The aim is to identify, among 10 crystals that contain aluminium, one whose band gap equals 2.202 eV within 0.040 eV. Each candidate is calculated separately in VASP using PBEsol.

Previous calculations give the following values of the formation energy for the candidates.

```
candidate	structure	formation energy (eV/atom)
Sc3Al2BN6	Cm	-1.35
Al6SbAs2P3	C2	-0.42
AlGa7Sb3As5	Cm	-0.22
AlInCu2O4	R-3m	-1.57
Al2Ga4P3N3	C222	-0.52
AlGa3AsP3	P3m1	-0.41
AlB4Sb2N3	Cm	-0.31
AlGa2Sb4As	P-4m2	0.06
AlRu3	Immm	-0.12
La3Al	Cu3Au type	-0.20
```

The search is guided by earlier results for crystals that contain aluminium: in these, a higher formation energy is mostly accompanied by a smaller band gap.

The initial calculation, for AlB4Sb2N3, returns 0.000 eV. Too low. The search turns to Sc3Al2BN6, whose formation energy of -1.35 eV/atom is lower, and finds 2.176 eV. This is close enough to the target of 2.202 eV, and the search concludes with this crystal after two runs.